Here is how I searched 10 crystals of space group Cc for a mean nearest-neighbour distance of 2.12 Å, within 0.03 Å. The runs used PBE in VASP, one candidate at a time.

Here are the candidates with their known mean atomic masses:

| candidate | mean atomic mass (u) |
|---|---|
| Cs5KZnSe4 | 99 |
| GaCuSeS | 61 |
| Na3WN3 | 42 |
| SrLiB3S6 | 29 |
| CuAgAsS3 | 57 |
| InCuSeS | 72 |
| ScIn2N3 | 53 |
| Al3As2P | 44 |
| BaSbCl | 98 |
| AlCuSeS | 50 |

For crystals of space group Cc, earlier results show a clear trend. A higher mean atomic mass usually means a larger mean nearest-neighbour distance. So I picked candidates with that in mind. The first run was for InCuSeS. It gave a mean nearest-neighbour distance of 2.40 Å. Too high. Next was ScIn2N3, with a lower mean atomic mass of 53 u. The result was 2.14 Å. That matches 2.12 Å within the tolerance. This is the one. It took two runs.